Finding the right biaxial strain in the (0001) plane for a chosen strain normal to the plane in Hg2SeS (P3m1)

The goal is a strain normal to the plane of 1.97 % for Hg2SeS (P3m1), give or take 0.20 %. The question is what biaxial strain in the (0001) plane gets there. We use PBE calculations in VASP to find out. Runs were possible at a fixed set of settings only. These were -2.4, -1.2, +1.2 and +2.4 %.

We start at +1.2 %. The result is −0.94 %. The search tries −1.2 % next and gets 1.00 %. The reason for this choice is simple. The value was too low, and a crystal that is stretched in a plane usually gets thinner across it. Draw a straight line through the last two points. It reaches the target near −2.4 %. At −2.4 %, the nearest option, the result is 2.04 %. That is within the tolerance, and the search ends.